## A search among films that contain cadmium for a specified electron affinity

Which of 12 films that contain cadmium has an electron affinity of 3.81 eV, within 0.03 eV? The electron affinity is calculated for one candidate at a time with PBE in Quantum ESPRESSO.

The mean nearest-neighbour distance of each candidate is known from earlier calculations and is listed below.

| candidate | crystal structure | film | mean nearest-neighbour distance (Å) |
|---|---|---|---|
| ZnCd2Hg2Te5(11-20) | R3m | 9.3 Å | 2.764 |
| Cd4HgTe5(100) | Imm2 | 9.4 Å | 2.819 |
| CdHgSeS(11-20) | R3m | 6.5 Å | 2.557 |
| Cd4Te3Se(11-20) | R3m | 4.6 Å | 2.724 |
| Zn2Cd3Se3S2(010) | Cm | 8.3 Å | 2.428 |
| Cd3Se2S(100) | I-4m2 | 8.6 Å | 2.574 |
| Cd3TeSeS(010) | Imm2 | 8.9 Å | 2.616 |
| CdSb(001) | Pbca | 8.7 Å | 2.833 |
| Cd5Te3Se2(010) | Cm | 6.9 Å | 2.700 |
| Mg2ZnCdO4(11-20) | R3m | 7.8 Å | 1.982 |
| Cd2SeS(11-20) | P3m1 | 4.3 Å | 2.516 |
| Cd5Te4S(11-20) | R3m | 9.2 Å | 2.731 |

In earlier results for films that contain cadmium, the mean nearest-neighbour distance and the electron affinity mostly move in opposite directions, so that a larger mean nearest-neighbour distance tends to accompany a smaller electron affinity. This informs the choice of candidate. The first candidate is Mg2ZnCdO4(11-20), with an electron affinity of 4.47 eV. Being too high, the last result points to a larger mean nearest-neighbour distance. Cd2SeS(11-20), with 2.516 Å, is calculated next and gives 3.81 eV. This is the crystal that was sought, and the search ends here.